This section describes a search for the share of Sn replaced by Ge that brings the volume per atom of Sn3N4 (P6_3/m) to 17.30 Å³, with a tolerance of 0.20 Å³. All runs use SevenNet-l3i5 in SevenNet. No setting other than 0, 16.7, 66.7, 83.3 and 100 % can be used in a run.

A first calculation at 16.7 % yields 16.52 Å³. With the value too low and the direction unknown, the next run is placed at 0 %, where 17.38 Å³ is found.

This is within the tolerance around the target of 17.30 Å³, and the search is ended after two runs. The setting at which exactly 17.30 Å³ would be reached is estimated at about 1.6 % by interpolating between the runs.